From 11 crystals of four elements, a crystal with a band gap of 3.97 eV, within 0.10 eV, was sought. Each candidate was calculated individually with HSE06 in VASP. The geometries used here were taken from earlier relaxations with r2SCAN.

The mean atomic mass was already known for every candidate and is listed below.

```
candidate	structure	mean atomic mass (u)
K2TiAg2Te4	P4_2/mcm	94.7
Al2GaSb2P	Cm	66.4
GaPbBO4	Pnma	50.2
SnPb2Te2Se	Imm2	144.5
CdSiAsP	I2_12_12_1	61.6
MgZnSeS	Cc	50.2
ZrHf2GeO8	C2/m	54.1
AlIn2SbAs2	Imm2	88.0
CaMg2PN	P4/mmm	26.7
BaZr2SnO6	Pmm2	53.4
Mg3HgTe2S2	P3m1	74.1
```

Earlier results for crystals of four elements showed that those with a higher mean atomic mass mostly had a smaller band gap. This guided the choice of candidates.

The first candidate was SnPb2Te2Se, for which the band gap came out as 0.56 eV. The value was below the target. A crystal with a lower mean atomic mass, Al2GaSb2P at 66.4 u, was calculated next and yielded 1.40 eV. As the last result was too low, the search moved to a lower mean atomic mass and took GaPbBO4 (50.2 u), giving 4.30 eV. According to a linear estimate, the target corresponded to a mean atomic mass of about 52.0 u. The next candidate was BaZr2SnO6 (53.4 u), which gave 3.92 eV. This value agreed with the target of 3.97 eV within the tolerance, and the crystal was taken as the one sought.